Worked exercise: finding the share of O replaced by S that gives SrO (rock salt) a chosen lattice parameter a

The task is to find the share of O replaced by S that brings the lattice parameter a of SrO (rock salt) to 5.229 Å, within 0.060 Å. Each run is a calculation with PET-OMAD-S+D3(BJ) in UPET 0.3.1. Only the settings 0, 25, 50, 75 and 100 % are available for the calculations.

At 100 %, the calculation gives 5.895 Å.

The first setting lies at the end of the range. Its value is too high. So the search continues on the one side that is left, with 75 %. This gives 5.746 Å.

We are closer, but still short of the target. We push on to 50 % and get 5.569 Å.

A straight line through the last two runs reaches the target at about 2 %. The nearest available setting is 0 %. It gives 5.074 Å.

The linear estimate is 16 %. Of the available settings, 25 % is nearest. It yields 5.349 Å.

No available setting meets the tolerance. The target 5.229 Å falls between the results for 0 % and 25 %, which are neighbours. We report 25 % as the closest, giving 5.349 Å. Linear interpolation puts the target near 14 %.